### Control of the in-plane stress of HfTiVN3 (P3m1) by the biaxial strain in the (10-10) plane

The in-plane stress of HfTiVN3 (P3m1) should reach -7.8 GPa, within 0.7 GPa. The biaxial strain in the (10-10) plane needed for this is found from PET-OMat-S calculations in UPET 0.3.1. Calculations are available only at the following settings: -1.6, -0.8, +0.8 and +1.6 %.

A first run is made at -0.8 %. It gives -3.6 GPa.

The value so far is too high. Since more stretching needs more tensile stress, the next run uses -1.6 %, which gives -7.5 GPa. With this value inside the tolerance, the search is complete after two runs.